Among 8 crystals that contain oxygen, the aim was to find one with a minimum direct gap of 5.9 eV, within 0.2 eV. Each candidate was calculated separately with PBE+D4 in CP2K.

For all candidates, the mean atomic mass was already available, as shown in the table.

```
candidate            mean atomic mass (u)
HgO (P3_221)                       108.29
Si2N2O (Cmc2_1)                     20.04
SrCu2O2 (I4_1/amd)                  49.34
In2SiO5 (Pnma)                      42.21
Cu2BiSbO4 (P2_1/m)                  65.23
Bi2SeO2 (I4/mmm)                   105.79
Li2O (antifluorite)                  9.96
HgO (Imm2)                         108.29
```

Earlier results showed a trend for crystals that contain oxygen: those with a higher mean atomic mass mostly had a smaller minimum direct gap. This guided which candidate was tried. The first candidate was Bi2SeO2, with a calculated minimum direct gap of 1.5 eV. Since the result was below the target, I moved to a lower mean atomic mass and took Si2N2O (20.04 u). This gave 5.9 eV. This crystal was therefore the one sought, found after two runs.